A crystal with a given effective electron mass among crystals of three elements

Target: an effective electron mass of 0.409 mₑ, within 0.040 mₑ. Candidates: 14 crystals of three elements. Each is calculated with RPBE in VASP, one at a time. All structures had first been relaxed using PBE. The table below lists the minimum direct gap of each candidate from earlier calculations.

```
candidate,minimum direct gap (eV)
CuBF4 (Cmcm),2.301
Si4PbC5 (R3m),0.991
NaBF4 (Cmcm),8.269
AlInO3 (R3c),2.410
Cd2SeS (Cm),0.911
SiPb2O4 (I4/mmm),2.210
AgReO4 (I4_1/a),2.535
SiGe5N8 (R-3m),2.111
Si3SnO8 (C2),3.585
AlGaS3 (R3c),1.609
NaReO4 (I4_1/a),3.787
HfZnO3 (Cm),3.175
LiBF4 (Cmcm),8.642
HfGeO4 (P-4m2),1.006
```

For crystals of three elements, a larger minimum direct gap mostly goes with a larger effective electron mass. The choice of candidate follows this.

A first calculation on HfGeO4 gives 0.243 mₑ. The value is below the target, so we pick a larger minimum direct gap. AlGaS3 has 1.609 eV and gives 0.165 mₑ. This goes against the rule of thumb: AlGaS3 moved the value away from the target. So the minimum direct gap alone does not decide it. We continue. To bring the value up, a crystal with a larger minimum direct gap is chosen. This is AlInO3 (2.410 eV), which gives 0.277 mₑ. Drawing a straight line through the last two results gives a minimum direct gap near 3.354 eV. Next is HfZnO3, with 3.175 eV. It gives 0.386 mₑ. This is the crystal sought. The search ends after four runs.